**How the share of Zn replaced by Mg was adjusted to set the density of Zn4TeS3 (Amm2)**

We searched for the share of Zn replaced by Mg at which Zn4TeS3 (Amm2) had a density of 3.081 g/cm³, allowing a deviation of 0.100 g/cm³. All runs used MACE-MPA-0 in MACE 0.3.16. We could only run calculations at 0, 25, 50, 75 and 100 %, so we limited the search to these settings.

As a starting point we chose 0 %. The result was 4.488 g/cm³.
We had started at one end of the range, and the result there was already too high. Because no setting lay further out on that side, the search could only continue in the other direction. The next run used 25 % and returned 3.986 g/cm³.
A straight line through the last two runs reached the target at about 70 %. The nearest setting available was 75 %, which gave 3.014 g/cm³.
That was close enough, and the search ended here.